# Determination of the pressure at which LiTa2AgS6 (Cmmm) attains a specified lattice parameter c

For LiTa2AgS6 (Cmmm), the pressure is to be found at which the lattice parameter c equals 4.736 Å within 0.003 Å. Runs are made with rev-vdW-DF2 in CP2K. Runs are limited to the following settings: 0, 1.5, 3, 4.5 and 6 GPa.

The first run, at 0 GPa, gives 4.751 Å. A value that is too high has been obtained up to this point. Given that pressure usually shortens the lattice parameters, the next run is made at 1.5 GPa. The result is 4.736 Å. The result agrees with the target, 4.736 Å, to within the tolerance. The search is therefore stopped.